We sought the biaxial strain in the (0001) plane at which the density of Ca2AsCl (P3m1) reached 2.61 g/cm³ to within 0.01 g/cm³, using PBE+D3 calculations in SIESTA. Only the settings -1.5, 0, +1.5 and +3 % were accessible to the calculations.

A first run at 0 % gave 2.66 g/cm³. So far the value had been too high. As stretching a crystal usually lowers its density, the search continued at +1.5 %, where the result was 2.61 g/cm³. The value was within the tolerance, which ended the search.